The search covers 12 crystals that contain caesium for a minimum direct gap of 1.4 eV ± 0.2 eV. Each candidate is calculated separately with r2SCAN in VASP 6.6.1.

For each candidate, the formation energy is available from earlier calculations. The values are as follows.

```
candidate                   formation energy (eV/atom)
CsPbIBr2 (Amm2)                                 -1.499
Cs2GeF6 (Fm-3m)                                 -3.022
CsMo2BiO8 (P-3m1)                               -2.072
CsKICl (R3m)                                    -2.017
CsSnIBrCl (P4/mmm)                              -1.403
CsAsCl4 (Cmmm)                                  -1.164
CsAlC2O6 (R-3)                                  -2.113
CsYSe2 (R-3m)                                   -2.036
CsHgAs3O6 (R3)                                  -1.244
Cs3As (Fm-3m)                                   -0.392
CsCdBr3 (cubic perovskite)                      -1.583
Cs2LiYCl6 (Fm-3m)                               -2.458
```

The choice is guided by earlier results for crystals that contain caesium: where the formation energy is higher, the minimum direct gap is mostly smaller. Starting with CsMo2BiO8, the calculated minimum direct gap is 3.9 eV. CsHgAs3O6 follows, chosen for its higher formation energy of -1.244 eV/atom. Result: 2.2 eV. A straight-line estimate gives a formation energy of about -0.854 eV/atom. Of the remaining candidates, CsAsCl4 at -1.164 eV/atom is nearest. Result: 2.4 eV. CsAsCl4 does not follow the rule of thumb. Its result moved away from the target, so formation energy alone does not decide. Cs3As follows, chosen for its higher formation energy of -0.392 eV/atom. Result: 1.5 eV. That meets the target within the tolerance. This crystal is the one sought, and the search ends here.